The task is to determine the biaxial strain in the (11-20) plane that brings the volume per atom of La2I3Br3 (P-6) to 33.350 Å³, allowing a deviation of 0.040 Å³. Each run is a PBEsol calculation in VASP 6.6.1. Consider only -3, -2, -1 and 0 %, since runs at any other setting are not possible here.

At −3 %, the calculation yields 32.905 Å³. With the value too low, the next setting is chosen on the side indicated by the fact that stretching a crystal usually gives it more volume. This is −1 %, and the result is 33.365 Å³. The value is accepted. In total, two runs were made. Interpolated between the runs, the setting for exactly 33.350 Å³ is about −1.07 %.